For NiGe (Pnma), the biaxial strain in the (001) plane giving an in-plane stress of -4.190 GPa within 0.400 GPa is located with PBEsol calculations in VASP. Calculations are available only at -2, -1, +1 and +2 %.

A first run at -1 % gives -2.148 GPa. As more stretching needs more tensile stress and the result so far is too high, the search moves to -2 %, giving -4.468 GPa. This meets the target within tolerance, which ends the search. Exactly -4.190 GPa corresponds, by interpolation between runs, to about -1.88 %.